The bulk modulus of crystals of space group P6_3/mmc: looking for a target value

Which of 12 crystals of space group P6_3/mmc has a bulk modulus of 33.5 GPa, within 3.0 GPa? To find out, the bulk modulus was calculated for one candidate after another with LDA in SIESTA. The volume per atom of each candidate is already known from earlier calculations and is listed in the table below.

| candidate | volume per atom (Å³) |
|---|---|
| Na3P | 21.96 |
| ZrSe2 | 24.12 |
| InSe | 28.43 |
| Sn | 34.29 |
| WSe2 | 19.80 |
| Ge | 22.68 |
| CdSe | 26.27 |
| ScInSe3 | 25.55 |
| TiS2 | 17.73 |
| InCuO2 | 13.30 |
| Na3Sb | 27.38 |
| Si | 19.96 |

In earlier results for crystals of space group P6_3/mmc, the volume per atom and the bulk modulus mostly move in opposite directions, with a larger volume per atom going with a lower bulk modulus, and this guided the choice.

The first candidate is Ge, and its bulk modulus comes out as 68.5 GPa. Since the result is too high, I moved to InSe, whose volume per atom is larger at 28.43 Å³, and this gives 34.4 GPa. As this falls within the tolerance, this crystal is the one sought, and no further crystals were examined.